For NaSn2BiO6 (P4mm), the aim is to locate the pressure at which the volume per atom equals 13.675 Å³ within 0.030 Å³. The runs below were done with MACE-MPA-0 in MACE 0.3.16. For this question the available runs cover 0, 1.5, 3 and 4.5 GPa only.

The first run, at 0 GPa, gives 14.015 Å³.

So far the result is too high. It is known that pressure lowers the volume per atom, so 3 GPa is the natural next step, and it gives 13.663 Å³. This meets the target of 13.675 Å³ within the tolerance, and the search is complete.